The search covers 14 crystals that contain tellurium, with the goal of a maximum atomic spin moment of 1.57 μB to within 0.10 μB. Candidates are calculated one by one with PBE+U as implemented in VASP.

The table below lists the volume per atom of each candidate, taken from earlier calculations.

| candidate | volume per atom (Å³) |
|---|---|
| KFeTe2O6 (P6_3mc) | 16.66 |
| Li4NiTeO6 (C2) | 9.45 |
| RbGd2Au3Te5 (Cmcm) | 34.14 |
| MnZnTe3O8 (C2) | 16.02 |
| V2Cu2TeO6 (C2/m) | 14.23 |
| RbCrTe2O8 (P321) | 19.43 |
| Mn3CdTeO8 (Fdd2) | 13.52 |
| Ni2Te3O9 (P6_3/m) | 16.04 |
| Co2TeS2O8 (C2/c) | 15.36 |
| Mn3Tl2Te6O18 (P-1) | 16.54 |
| Ni3SnTeO8 (Fdd2) | 12.07 |
| LiVTe3O12 (P2) | 12.64 |
| Li2Ni3TeO8 (R-3m) | 10.68 |
| K2FeTe2O6 (C2/m) | 17.71 |

Earlier results for crystals that contain tellurium indicate that the volume per atom and the maximum atomic spin moment mostly rise together. Candidates with a larger volume per atom are therefore expected to have a larger maximum atomic spin moment.

The calculation for K2FeTe2O6, the first candidate, gives 3.75 μB.

The value exceeds the target. The next choice is Li2Ni3TeO8, which has a smaller volume per atom of 10.68 Å³, and the calculation gives 1.51 μB.

That result is within the tolerance, so this is the crystal that was sought.